Determination of the share of Cd replaced by Mg at which CdTe (zinc blende) attains a prescribed mean nearest-neighbour distance

The aim is to find the share of Cd replaced by Mg that brings the mean nearest-neighbour distance of CdTe (zinc blende) to 2.796 Å, within 0.001 Å. This is done by a sequence of calculations with PET-OMAD-S in UPET 0.3.1. The settings open to calculation are restricted to 0, 25, 50, 75 and 100 %.

A first calculation is made at 0 %, giving 2.813 Å.

The first run was made at the outermost setting available, and the value it gave lies above the target. Only settings on one side therefore remain, and the next run is made at 25 %, which gives 2.797 Å. The tolerance is thereby met, and no further runs are needed.